**Search of films with (001) faces that contain selenium for a target surface energy**

Objective: identify which of 10 films with (001) faces that contain selenium has a surface energy of 1.034 J/m², within 0.030 J/m². The surface energy is calculated with r2SCAN in VASP 6.6.1, one candidate at a time.

Known mean nearest-neighbour distances of the candidates, from earlier calculations, are as follows.

| candidate | crystal structure | film | mean nearest-neighbour distance (Å) |
|---|---|---|---|
| SnSe(001) | rock salt | 6.0 Å | 2.69 |
| LuAgSe2(001) | P2_12_12_1 | 20.1 Å | 2.67 |
| PtSnSe(001) | P2_13 | 9.5 Å | 2.50 |
| Ni3Se4(001) | C2/m | 10.5 Å | 2.31 |
| RuSe2(001) | Pa-3 | 12.0 Å | 2.42 |
| Pd4Se(001) | P-42_1c | 5.6 Å | 2.40 |
| Pb3TeSe2(001) | Immm | 19.8 Å | 3.01 |
| BaSe(001) | rock salt | 13.3 Å | 3.27 |
| Ta4InTe4Se4(001) | F-43m | 16.5 Å | 2.61 |
| CaSe(001) | rock salt | 8.8 Å | 2.93 |

Among films with (001) faces that contain selenium, mean nearest-neighbour distance and surface energy mostly move in opposite directions in earlier results: a larger mean nearest-neighbour distance goes with a lower surface energy. The search uses this.

The search starts with Pb3TeSe2(001), which gives 0.411 J/m². Since the value falls short of the target, RuSe2(001) is chosen next for its smaller mean nearest-neighbour distance of 2.42 Å. Result: 1.047 J/m². The target of 1.034 J/m² is met by this crystal, and the search stops here.